Using PET-OMAD-S in UPET 0.3.1, we search for the share of S replaced by Te that gives CaS (rock salt) a lattice parameter a of 5.62 Å, within a tolerance of 0.03 Å. Calculations can be done at 0, 25, 50, 75 and 100 % and at no other settings.

We start at 100 % and get 6.29 Å. We started at the edge of the range and landed too high. From here the search can only go one way, so we try 50 %. This gives 6.00 Å.

The direction was right, but we are not there yet. At 0 %, further on, we get 5.63 Å. That meets the target, so we stop after three runs.